Among 8 crystals with the half-Heusler structure that contain arsenic, we look for one with a Fermi velocity within 0.200 ×10⁵ m/s of 7.607 ×10⁵ m/s. Calculations with PBEsol in GPAW 26.7.0 are run for one candidate at a time.

The mean nearest-neighbour distance of the candidates, from earlier calculations, is as follows.

```
candidate,mean nearest-neighbour distance (Å)
ZnHgAs,2.7733
NiSiAs,2.4383
GaNiAs,2.4568
ZnInAs,2.8157
NiGeAs,2.4864
PdSiAs,2.5709
FeSiAs,2.3845
HfCoAs,2.5371
```

The choice is guided by earlier results for crystals with the half-Heusler structure that contain arsenic, in which a larger mean nearest-neighbour distance mostly comes with a higher Fermi velocity.

The search starts with NiSiAs, which gives 5.801 ×10⁵ m/s. To bring the value up, we pick a crystal whose mean nearest-neighbour distance is larger: PdSiAs, at 2.5709 Å. The result is 6.842 ×10⁵ m/s. Since the value is too low, we choose ZnHgAs, whose mean nearest-neighbour distance is larger, at 2.7733 Å. Its result is 7.335 ×10⁵ m/s. The value falls short of the target, which points to a crystal with a larger mean nearest-neighbour distance. ZnInAs has 2.8157 Å, and its calculation gives 8.534 ×10⁵ m/s. We can now state the result of the search. Based on what has been computed and on the rule that directed the choices, the mean nearest-neighbour distance we are looking for lies between 2.7733 Å and 2.8157 Å. No untried candidate falls within these limits. The closest result remains that of ZnHgAs, at 7.335 ×10⁵ m/s.